Finding a target density among crystals of space group Pm that contain silicon

Calculations with SevenNet-0 in SevenNet, one candidate at a time, should find which of 12 crystals of space group Pm that contain silicon has a density of 8.944 g/cm³ within 0.200 g/cm³. The known mean atomic mass of all candidates appears in the following table.

| candidate | mean atomic mass (u) |
|---|---|
| In2SiGeO7 | 40.2 |
| Si2GeSnO8 | 31.3 |
| Ni3PtSi3Ge | 66.0 |
| Co3IrSi3Ge | 65.7 |
| K2La2Si3CO12 | 32.2 |
| Pd3PtSi2Ge2 | 89.5 |
| Hf2TiNbSi4 | 76.3 |
| CoPtSiGe | 88.7 |
| Ni2AuPtSi4 | 77.7 |
| Li4Zn2SiGeO8 | 24.2 |
| CoNi7Si4Ge4 | 54.5 |
| K2La2SiC3O12 | 30.6 |

Earlier results for crystals of space group Pm that contain silicon guide the search. In these crystals, the density is mostly higher when the mean atomic mass is higher. Starting with Pd3PtSi2Ge2, we find a density of 9.359 g/cm³. A lower mean atomic mass should bring the value down, so we try CoPtSiGe (88.7 u) and find 10.468 g/cm³. Here the rule of thumb fails: CoPtSiGe moves away from the target, which shows that the mean atomic mass is only part of the picture. Since the value is too high, we choose Hf2TiNbSi4, with a lower mean atomic mass of 76.3 u. The calculation gives 7.768 g/cm³. A linear estimate from the last two results points to a mean atomic mass near 81.7 u. The closest remaining candidate is Ni2AuPtSi4 (77.7 u), which yields 9.049 g/cm³. So the search ends here, with the crystal it looks for.